### Search over the biaxial strain in the (0001) plane for a target mean nearest-neighbour distance of GePbAs2 (R3m)

To locate the biaxial strain in the (0001) plane giving a mean nearest-neighbour distance of 2.5386 Å (within 0.0005 Å) for GePbAs2 (R3m), a series of SevenNet-l3i5+D3(BJ) calculations was run in SevenNet. The grid of settings comprised -1.6, -0.8, 0, +0.8 and +1.6 % only.

The first run, at 0 %, gave 2.5332 Å. The result was too low. It is known that stretching a crystal usually moves its atoms apart. The search therefore moved to +0.8 %, and this run gave 2.5359 Å. A linear estimate from the last two runs placed the target near +1.60 %, so the next run was made at +1.6 %, the closest available setting. It gave 2.5389 Å. This lay close enough to the target of 2.5386 Å, and the search stopped after three runs.